## Biaxial strain in the (001) plane and the mean nearest-neighbour distance of MoSiC (I4mm)

Calculations with r2SCAN in VASP 6.6.1 were used to find at which biaxial strain in the (001) plane the mean nearest-neighbour distance of MoSiC (I4mm) came to 2.0932 Å, within 0.0050 Å. The settings open to the runs were limited to 0, +1, +2 and +3 %.

A first run was made at 0 %, giving 2.1385 Å.

The value from the first run, made at the edge of the available settings, was too high. This left settings on one side only. +1 % came next and gave 2.0962 Å.

That value was close enough to 2.0932 Å, and the search stopped there, having taken two runs.